## Setting the density of states near the Fermi level of CoNiSiGe (P2_1) by adjusting the biaxial strain in the (001) plane

Using SIESTA at the revPBE level, I search for the biaxial strain in the (001) plane that brings the density of states near the Fermi level of CoNiSiGe (P2_1) to 0.516 states/eV per atom, with a tolerance of 0.004 states/eV per atom. For the crystal structures, I relied on a prior relaxation performed with PBE. For this question I was limited to -2, -1, 0, +1 and +2 %.

My first run, at 0 %, gives 0.475 states/eV per atom.

The value lies below the target. With only one point I cannot tell the direction, so I try +2 % next and obtain 0.515 states/eV per atom.

The result agrees with 0.516 states/eV per atom within the tolerance, which concluded the search. In total I made two runs.